## Setting the uniaxial stress of Si3Ge2Sn (P3m1) through the strain along [0001] under uniaxial stress

Goal: the strain along [0001] under uniaxial stress at which Si3Ge2Sn (P3m1) has a uniaxial stress of −1.4 GPa, within 0.1 GPa. Calculations with PBE in VASP. Choice of setting is restricted to -1, -0.5, +0.5 and +1 %.

Run 1, at +1 %, gives 1.3 GPa. So far the value is too high. It is known that more stretching needs more tensile stress, so the next run uses −0.5 % and gives −0.7 GPa.

The last two points, joined by a straight line, give about −1.02 %. Closest available is −1 %, giving −1.4 GPa. The target of −1.4 GPa is met within tolerance, so the search stops here.